Among 14 crystals of two elements, one is sought with a product of resistivity and mean free path of 19.2 ×10⁻¹⁶ Ω m², within 0.6 ×10⁻¹⁶ Ω m². Since each product of resistivity and mean free path must be calculated with PBE in VASP, the candidates are taken one by one.

The volume per atom of each candidate is known from earlier calculations and is listed in the following table.

<table>
<tr><th>candidate</th><th>volume per atom (Å³)</th></tr>
<tr><td>LiRh (WC type)</td><td>13.4</td></tr>
<tr><td>K3W (Fm-3m)</td><td>40.2</td></tr>
<tr><td>HfTi (C2/m)</td><td>20.0</td></tr>
<tr><td>NiSe (NiAs type)</td><td>15.5</td></tr>
<tr><td>RuOs3 (Imm2)</td><td>14.1</td></tr>
<tr><td>Cu3Rh (R-3m)</td><td>12.7</td></tr>
<tr><td>CoIr (P4/mmm)</td><td>12.6</td></tr>
<tr><td>HfOs (CsCl type)</td><td>17.2</td></tr>
<tr><td>AgIr3 (Cu3Au type)</td><td>15.2</td></tr>
<tr><td>In3Cu (P4/mmm)</td><td>22.5</td></tr>
<tr><td>PtTe2 (C2/m)</td><td>25.9</td></tr>
<tr><td>NbV (CsCl type)</td><td>15.8</td></tr>
<tr><td>YCd3 (Fm-3m)</td><td>23.3</td></tr>
<tr><td>Ru3Os (Imm2)</td><td>13.9</td></tr>
</table>

Among crystals of two elements, a larger volume per atom has mostly been found together with a larger product of resistivity and mean free path in earlier results. The search makes use of this.

1. The search opens with LiRh. Its product of resistivity and mean free path is 7.4 ×10⁻¹⁶ Ω m².
2. The result falls short of the target. The next candidate therefore has a larger volume per atom: PtTe2 (25.9 Å³), which gives 19.2 ×10⁻¹⁶ Ω m².

The result falls within the tolerance, and the search among the crystals stops here after two runs.